This search asks at which strain along [010] under uniaxial stress the Fermi velocity of NiSi (Pmmn) reaches 5.875 ×10⁵ m/s, within 0.003 ×10⁵ m/s. WC calculations in FLEUR answer it. Before these calculations, we relax all crystal structures with PBEsol. For this question, the data set offers runs at 0, +0.5, +1 and +1.5 % and nowhere else.

Starting at +1.5 %, the calculation gives 5.773 ×10⁵ m/s. The search opens at the extreme setting, and the result falls short of the target. Settings on one side are all that is left, and the next run, at +0.5 %, yields 5.865 ×10⁵ m/s. The direction is right but the step is too small. A run further on, at 0 %, gives 5.873 ×10⁵ m/s. The target, 5.875 ×10⁵ m/s, is reached within the tolerance, and the search stops.